The question here is which of 8 elemental crystals has a bulk modulus of 63.7 GPa, to within 10.0 GPa. We calculate the bulk modulus for one candidate at a time with r2SCAN+D3(BJ) in the unnamed plane-wave code.

Earlier calculations give the following volumes per atom for the candidates.

```
candidate  structure  volume per atom (Å³)
Nb               bcc                17.668
Te             Pm-3m                31.770
Ta               bcc                17.836
Pt               fcc                15.070
Au               fcc                17.218
Se            P3_121                27.118
Te            P3_121                34.380
Mo               bcc                15.425
```

The choice is guided by earlier results for elemental crystals, in which candidates with a larger volume per atom mostly have a lower bulk modulus. A first calculation, for Te (P3_121), yields a bulk modulus of 22.2 GPa. This is below the target, so we move to a crystal with a smaller volume per atom, namely Te (Pm-3m) (31.770 Å³), which gives 57.2 GPa. That makes this the crystal we were after, and the search is complete.